For Al3GaSb2P2 (P-4m2), which biaxial strain in the (001) plane gives a density of 3.70 g/cm³? A result within 0.01 g/cm³ counts. We find out with PBE in VASP 6.6.1. The calculations can be done at 0, +1, +2 and +3 %. No other settings are available.

At +3 %, the first run gives 3.67 g/cm³.

The last value was too low. Since stretching a crystal usually lowers its density, the right move is toward +1 %. The result there is 3.74 g/cm³.

A straight line through the last two runs reaches the target at about +2.1 %. The nearest available setting is +2 %. It gives 3.70 g/cm³.

That falls within the tolerance. We are done after three runs.